Calculations with LDA in Elk 10.4.9 are used to determine the biaxial strain in the (0001) plane at which BN (P6_3/mmc) has a minimum direct gap of 3.423 eV, to within 0.010 eV. The crystal structures entering these calculations had been relaxed with rev-vdW-DF2 in a prior step. Calculations are available only at the following settings: -0.75, 0, +0.75 and +1.5 %.

The first run, at 0 %, gives 3.390 eV.

The value is too low, but with only one point the direction is unclear. A run at +0.75 % gives 3.334 eV.

From a linear estimate based on the last two runs, the target should lie near -0.44 %. A run at the nearest available setting, -0.75 %, gives 3.448 eV.

No available setting meets the target of 3.423 eV within the tolerance. The results for the neighbouring settings -0.75 % and 0 % bracket it, but both miss. Of the two, -0.75 % comes closest, giving 3.448 eV, and linear interpolation places the target at roughly -0.43 %.